### Target formation energy within crystals of space group Cc

This entry searches 11 crystals of space group Cc for a formation energy of −0.401 eV/atom. A deviation of 0.100 eV/atom is accepted. Each candidate is calculated in turn with PBE in VASP. The following table lists each candidate with its mean atomic mass.

| candidate | mean atomic mass (u) |
|---|---|
| NbInBi | 139 |
| NbGaBi | 124 |
| MgZn3O4 | 36 |
| Mg2ScVO6 | 24 |
| Ga3As2P | 65 |
| ZnPdIr2B2 | 96 |
| HfAu2S3 | 111 |
| AsPO5 | 27 |
| Lu4NbAlO10 | 61 |
| NbAlBi | 110 |
| ScAlInN3 | 38 |

Earlier results for crystals of space group Cc show a trend. Those with a higher mean atomic mass mostly have a higher formation energy. This guides the choice of candidate.

For NbGaBi, the first candidate, the formation energy is 0.001 eV/atom. The target is lower. Hence NbAlBi is tried, whose mean atomic mass is lower at 110 u. Its value is 0.056 eV/atom. The step to NbAlBi went the wrong way. The rule of thumb does not always hold. The mean atomic mass is one factor among others. With the value too high, the next choice is ZnPdIr2B2, which has a lower mean atomic mass of 96 u and gives −0.296 eV/atom. This is above the target. The next candidate should have a lower mean atomic mass. The choice is Ga3As2P (65 u), which gives −0.368 eV/atom. With −0.368 eV/atom, Ga3As2P lies within the tolerance. The search is complete after four runs.